# Search over shear strain between [1-100] and [11-20] for a target mean nearest-neighbour distance in SnC (P6_3mc)

This record follows a search for the shear strain between [1-100] and [11-20] that brings the mean nearest-neighbour distance of SnC (P6_3mc) to 2.1747 Å, within 0.0005 Å. All runs used PBEsol in VASP. Calculations are available only at the following settings: 0, +1.5, +3 and +4.5 %.

The first run, at +3 %, gives 2.1710 Å. This value is too low. With only one run we cannot tell in which direction to move, so we try +1.5 % next and get 2.1748 Å. With this result the target of 2.1747 Å is met, and the search ends. Between the runs, the value should pass exactly 2.1747 Å at about +1.54 %, judging by interpolation.